Using PET-OMat-S+D3(BJ) in UPET, we calculate the maximum zone-centre phonon frequency without LO shift of 9 crystals that contain indium one by one until a value of 218 cm⁻¹, within 20 cm⁻¹, is found.

As a starting point, the table below gives the volume per atom of each candidate, taken from earlier calculations.

| candidate | structure | volume per atom (Å³) |
|---|---|---|
| Sc3In2N5 | I4/mmm | 11.9 |
| Al2In4SbAs5 | Cm | 27.5 |
| InAs | zinc blende | 28.6 |
| YSc3InN5 | Cm | 12.2 |
| YGa2InN4 | Pmm2 | 11.6 |
| GaInS2 | P-6m2 | 23.8 |
| In4Bi2Te8Se | Cm | 30.7 |
| Al2InAsP2 | I-4m2 | 22.7 |
| In3AsP2 | Pmm2 | 26.5 |

Among crystals that contain indium, a larger volume per atom has mostly gone together with a lower maximum zone-centre phonon frequency without LO shift in earlier results, and the choice of candidates is guided by this.

For GaInS2, the first candidate, the maximum zone-centre phonon frequency without LO shift comes out as 330 cm⁻¹. The result lies above the target. Moving to a larger volume per atom, we calculate InAs (volume per atom 28.6 Å³) and find 209 cm⁻¹. This crystal matches the target of 218 cm⁻¹ within the tolerance and is the one that was looked for.